Locating a chosen electron affinity within films that contain aluminium

This section describes how I searched 12 films that contain aluminium for an electron affinity of 3.591 eV (within 0.060 eV), computing the electron affinity for each candidate in turn with r2SCAN in VASP 6.6.1.

For reference, the candidates and their mean nearest-neighbour distance, known from earlier calculations, are:

```
candidate        crystal structure    film  mean nearest-neighbour distance (Å)
AlGa4As4P(100)                Imm2   6.0 Å                               2.4024
Ga3AlAs4(11-20)               P3m1   6.0 Å                               2.4306
AlBN2(010)                      Cm   4.0 Å                               1.5162
AlIn2As3(100)                I-4m2  10.5 Å                               2.5403
Al2O3(100)                    C2/m   5.8 Å                               1.7816
Al4GaSb4As(010)                 Cm   6.5 Å                               2.5755
AlGaAsN(11-20)                 R3m   3.6 Å                               1.9636
GaAlAs2(11-20)                 R3m  12.2 Å                               2.4370
AlGa4As5(100)                 Imm2   4.0 Å                               2.3881
Al2GaAs3(010)                 Imm2  18.3 Å                               2.4447
AlInP2(100)                 Pmn2_1   4.0 Å                               2.3397
Al2PN(11-20)                   R3m   5.2 Å                               1.9610
```

To choose among the candidates, I relied on earlier results for films that contain aluminium: in these, the electron affinity is mostly larger where the mean nearest-neighbour distance is larger.

The electron affinity of Al2GaAs3(010), the first candidate, is 4.121 eV. Because this is too high, I picked AlInP2(100) next, with a smaller mean nearest-neighbour distance (2.3397 Å). The calculation yields 3.607 eV. That is within the tolerance of the target, and I stopped the search at this crystal.